**The effective hole mass of crystals that contain antimony and the search for a target value**

The search is among 11 crystals that contain antimony. The target is an effective hole mass of 0.9 mₑ, within 0.1 mₑ. Calculations are made singly, with LDA in SIESTA. A separate method, r2SCAN, was used earlier to relax the structures. Values of band gap from earlier calculations are available for all candidates. They are shown here.

| candidate | band gap (eV) |
|---|---|
| Na3SbO4 (P-43n) | 2.324 |
| Li3SbS4 (I-43m) | 1.694 |
| Al4SbAs2P (R3m) | 0.457 |
| Al2SbAs (Pmm2) | 0.906 |
| Na3SbS4 (I-43m) | 1.813 |
| Al5SbAs4 (Imm2) | 0.902 |
| Sr2Ca2BiSbO (I4mm) | 0.863 |
| Al4Ga2Sb5As (Cm) | 0.424 |
| CsRbAgSbCl6 (F-43m) | 1.170 |
| Li3SbO4 (P-43n) | 2.389 |
| K3SbS4 (I-43m) | 2.066 |

Earlier results for crystals that contain antimony show that those with a larger band gap mostly have a larger effective hole mass. This is used to guide the choice.

1. The first candidate is CsRbAgSbCl6. Its effective hole mass comes out as 0.4 mₑ.
2. The value is too low. The next candidate, Na3SbS4, has a larger band gap (1.813 eV). For it, 0.9 mₑ is obtained.

This crystal is accordingly the one looked for, and no further crystals are examined.